**Screening of crystals of space group C2/m for a specified density**

Using SevenNet-0 in SevenNet 0.13.0, we calculated the density for one candidate at a time in order to find which of 16 crystals of space group C2/m reaches 10.7 g/cm³ within 0.3 g/cm³.

The candidates and their known mean atomic masses are listed in the table below.

<table>
<tr><th>candidate</th><th>mean atomic mass (u)</th></tr>
<tr><td>YAl2InN4</td><td>39.21</td></tr>
<tr><td>SnCO4</td><td>32.45</td></tr>
<tr><td>SrCaNi4As4</td><td>66.22</td></tr>
<tr><td>Ba2Na4SrCaBi4</td><td>110.85</td></tr>
<tr><td>Li2Cu2TeO6</td><td>33.14</td></tr>
<tr><td>ZrNbSi4</td><td>49.41</td></tr>
<tr><td>Fe3Ni4</td><td>57.47</td></tr>
<tr><td>Ni3Pt</td><td>92.79</td></tr>
<tr><td>La4AlCuO8</td><td>55.30</td></tr>
<tr><td>VP2</td><td>37.63</td></tr>
<tr><td>Mg5CdO6</td><td>27.49</td></tr>
<tr><td>TaNbC2</td><td>74.47</td></tr>
<tr><td>Na2VFeO4</td><td>27.10</td></tr>
<tr><td>Al4SiO8</td><td>20.31</td></tr>
<tr><td>AlBAs2</td><td>46.91</td></tr>
<tr><td>Mg5Cu2O7</td><td>25.76</td></tr>
</table>

Earlier data for crystals of space group C2/m suggest that the mean atomic mass and the density vary together: where the mean atomic mass is higher, the density is mostly higher as well. The choice of candidates followed this pattern.

The first candidate, Fe3Ni4, gave a density of 8.7 g/cm³. To raise the value, a candidate with a higher mean atomic mass was selected. TaNbC2, with 74.47 u, gave 10.9 g/cm³. This crystal thus satisfies the target of 10.7 g/cm³ and concludes the search.